## Screening crystals of space group Cm for a chosen maximum zone-centre phonon frequency without LO shift

We search 12 crystals of space group Cm for one with a maximum zone-centre phonon frequency without LO shift of 751.9 cm⁻¹, within 20.0 cm⁻¹. Each candidate is calculated separately with SevenNet-0 in SevenNet 0.13.0.

We already have the mean atomic mass for each crystal, listed below.

| candidate | mean atomic mass (u) |
|---|---|
| Cd2CuGeO4 | 53.12 |
| AlGa3Bi2As2 | 100.49 |
| Al3Ga2P4N | 35.83 |
| Si2Ge2Sn | 64.03 |
| AlWB3 | 48.65 |
| Cd7Te4Se2S | 106.23 |
| Ga5Sb2AsP2 | 72.90 |
| Al3Ga4InN8 | 36.67 |
| TaSi5Ge3C3 | 47.94 |
| Si4Ge5Sn | 59.42 |
| Al2Cd3SiO8 | 39.09 |
| YScB2N4 | 26.44 |

We use a trend from earlier results for crystals of space group Cm: where the mean atomic mass is higher, the maximum zone-centre phonon frequency without LO shift is mostly lower. The first candidate is Si4Ge5Sn. Its maximum zone-centre phonon frequency without LO shift comes out as 335.1 cm⁻¹. That falls short. A lower mean atomic mass should help, so we take YScB2N4 with 26.44 u. It yields 1139.5 cm⁻¹. From the last two results, a straight line gives about 42.33 u for the mean atomic mass. We take Al2Cd3SiO8 (39.09 u) and get 763.9 cm⁻¹. The result meets the target of 751.9 cm⁻¹, so this is our crystal.